Among 16 crystals that contain carbon, we seek one whose minimum direct gap is 3.791 eV within 0.200 eV, calculating candidates one by one with HSE06@PBE in GPAW. All structures were first relaxed with PBE and then used for these calculations. The search can draw on the mean atomic mass, which is known for every candidate:

<table>
<tr><th>candidate</th><th>mean atomic mass (u)</th></tr>
<tr><td>BaCNClO (P2_1/m)</td><td>42.96</td></tr>
<tr><td>GeC2O6 (C2)</td><td>21.41</td></tr>
<tr><td>CaMgC4 (Cm)</td><td>18.74</td></tr>
<tr><td>NaLiC2 (Imm2)</td><td>13.49</td></tr>
<tr><td>Si9SnC2 (P3)</td><td>32.96</td></tr>
<tr><td>CaZrSeC (P3m1)</td><td>55.57</td></tr>
<tr><td>CaCO3 (Pnma)</td><td>20.02</td></tr>
<tr><td>Si5PbC6 (P31m)</td><td>34.97</td></tr>
<tr><td>MgCO3 (R-3c)</td><td>16.86</td></tr>
<tr><td>BaC2 (R-3m)</td><td>53.78</td></tr>
<tr><td>CdHgC2O6 (R-3)</td><td>43.30</td></tr>
<tr><td>Ag4GeCS6 (Cm)</td><td>59.04</td></tr>
<tr><td>Si3CO8 (Cmmm)</td><td>18.69</td></tr>
<tr><td>Si2CO6 (C222)</td><td>18.24</td></tr>
<tr><td>ZrSiC2 (R3m)</td><td>35.83</td></tr>
<tr><td>ZrSiC2 (Cm)</td><td>35.83</td></tr>
</table>

The choice is guided by earlier results for crystals that contain carbon: in these, a higher mean atomic mass mostly comes with a smaller minimum direct gap.

1. MgCO3 comes first and gives 7.627 eV.
2. Since the result exceeds the target, the next choice is BaCNClO, whose mean atomic mass of 42.96 u is higher. It yields 6.751 eV.
3. A value that is too high calls for a higher mean atomic mass, so Ag4GeCS6, whose mean atomic mass is 59.04 u, is calculated next, giving 1.536 eV.
4. Following a straight line through the two latest results, the target lies at a mean atomic mass near 52.09 u, so BaC2 (53.78 u), the nearest remaining candidate, is tried and gives 3.185 eV.
5. The value is too low, which points to a lower mean atomic mass. The next candidate, CdHgC2O6 at 43.30 u, gives 3.893 eV.

This crystal meets the target of 3.791 eV, so the search ends after five runs.